The target was a density of states near the Fermi level of 1.06 states/eV per atom, with a tolerance of 0.03 states/eV per atom, and the candidates were 12 crystals that contain niobium. Each run used RPBE in Elk 10.4.9 and covered a single candidate. Before these calculations, the crystal structures had been relaxed with PBE.

We already had the mean atomic mass for all candidates, as shown in the table.

```
candidate,structure,mean atomic mass (u)
NbAl,R-3m,60
NbMoN2,P-3m1,54
TiNbC2,R-3m,41
TiNbGe2,Pmm2,72
NbCo2,cubic Laves,70
TiNbCo2,P4/mmm,65
Zr3NbN4,Cmmm,53
Nb6PdPt,P4/mmm,107
NbGe2,I4/mmm,79
NbAlC2,R-3m,36
NbGaCo2,P4/mmm,70
Nb2W,P-3m1,123
```

The choice was guided by earlier results for crystals that contain niobium: among them, a higher mean atomic mass mostly came with a higher density of states near the Fermi level.

1. Starting with Zr3NbN4, we found a density of states near the Fermi level of 0.39 states/eV per atom.
2. The value lay below the target, so the search moved to a higher mean atomic mass. For Nb6PdPt, with 107 u, the calculation gave 1.05 states/eV per atom.

This crystal fell within the tolerance, so the search was complete after two runs.